Our question is which of 13 crystals of space group I-4m2 has a band gap of 4.93 eV, allowing a tolerance of 0.20 eV. We calculate the band gap with PBE0@PBE in GPAW, one candidate after another. It is important to know that the atomic positions and cell shapes came from an earlier relaxation with PBEsol.

The table below gives the mean atomic mass of each candidate, a value we already know before the search begins.

| candidate | mean atomic mass (u) |
|---|---|
| ZrHfSi2O8 | 38 |
| Zn2CdS3 | 57 |
| TaAlO4 | 45 |
| AlGa2Sb3 | 89 |
| LaTaSi2O8 | 42 |
| MgZn2S3 | 42 |
| Ga3SbP2 | 65 |
| Al3Sb2P | 59 |
| ZrHfS4 | 66 |
| AlIn2Sb3 | 104 |
| Zn2HgS3 | 71 |
| AlGa2AsP2 | 51 |
| LaTaO4 | 64 |

Earlier results for crystals of space group I-4m2 show that those with a higher mean atomic mass mostly have a smaller band gap, and we can use this to guide our choice.

Our first choice is Ga3SbP2. Its band gap turns out to be 1.92 eV. This is too low, so we next try a crystal with a lower mean atomic mass: ZrHfSi2O8, whose mean atomic mass is 38 u. It gives 7.71 eV. Estimate by straight line: mean atomic mass ≈ 51 u. Next AlGa2AsP2 (51 u): 2.73 eV. From a linear estimate based on the last two results, the target lies at a mean atomic mass of about 45 u. Among those left, TaAlO4 is nearest (45 u) and gives 4.82 eV. So this is the crystal we were looking for, with a result close enough to 4.93 eV. The search took four runs.